### Finding the biaxial strain in its plane at which SnBiSbTe4 (single layer) reaches a target electron affinity

To answer at which biaxial strain in its plane the electron affinity of SnBiSbTe4 (single layer) reaches 4.2 eV within 0.1 eV, runs with PBE in GPAW 26.7.0 are carried out. Only the settings -3, -1.5, 0, +1.5 and +3 % were available for the runs.

Starting at 0 %, the calculation gives 4.4 eV.

One run does not reveal in which direction a lower value lies, so a second run is made at +3 %. The result is 4.8 eV.

According to a linear estimate from the last two runs, the target lies near −1.5 %. The closest available setting, −1.5 %, gives 4.2 eV.

Since this result is close enough to the target of 4.2 eV, the search ends.